## Determination of the biaxial strain in the (0001) plane at which ZrS2 (CdI2 type) reaches a target mean nearest-neighbour distance

This search determines the biaxial strain in the (0001) plane that brings the mean nearest-neighbour distance of ZrS2 (CdI2 type) to 2.5603 Å, within 0.0006 Å. Calculations use PBE+D3(BJ) and are performed in VASP. Runs are available only at the following settings: 0, +0.5, +1 and +1.5 %.

Run 1, at 0 %: 2.5567 Å. The current result is too low. It is known that stretching a crystal usually moves its atoms apart. Accordingly, +1 % is chosen next. Result: 2.5643 Å. A straight line through the two most recent results crosses the target at approximately +0.47 %. Calculated at +0.5 %: 2.5605 Å. The result agrees with the target of 2.5603 Å within the tolerance. The search is complete after three runs.